To find, among 13 films that contain nitrogen, the one with a band gap of 3.01 eV, within 0.07 eV, I calculated the candidates one by one using r2SCAN+D3(BJ) in the unnamed plane-wave code. From earlier calculations, the mean nearest-neighbour distance of each candidate is already known, as the table below shows.

```
candidate       crystal structure                     film  mean nearest-neighbour distance (Å)
Sr2N(11-20)                  R-3m                    9.5 Å                               2.4238
ScGa2N3(110)                    –  10 Å, Sc at the surface                               1.9503
NaScZn4N4(100)               P2/m                   11.5 Å                               2.0489
Ca2PN3(001)                  Cmce                   11.2 Å                               1.8729
Lu3InN4(010)                 C2/m                    6.7 Å                               2.1686
Al2GaInN4(100)                I-4                   11.3 Å                               1.8795
TiMoN(110)                 I4_1md                    4.4 Å                               1.9517
NbN(11-20)              NiAs type                    9.0 Å                               2.1131
ScN(001)                rock salt                    4.5 Å                               2.1302
Mg3N2(11-20)                 R-3c                    8.1 Å                               2.0306
Hf4N3(100)                 I4/mmm                   11.2 Å                               2.2075
YGaIn2N4(010)                  Cm                    3.6 Å                               1.9547
Sc4InN5(100)                 C2/m                   13.8 Å                               2.1257
```

Among films that contain nitrogen, a larger mean nearest-neighbour distance has mostly gone with a smaller band gap in earlier results, which helped decide which candidate to try.

1. For YGaIn2N4(010), the first one I calculated, the result was 1.77 eV.
2. To bring the value up, the next candidate needed a smaller mean nearest-neighbour distance, so I took Ca2PN3(001) (1.8729 Å), which gave 2.97 eV.

This is therefore the crystal the search was meant to find, reached after two runs.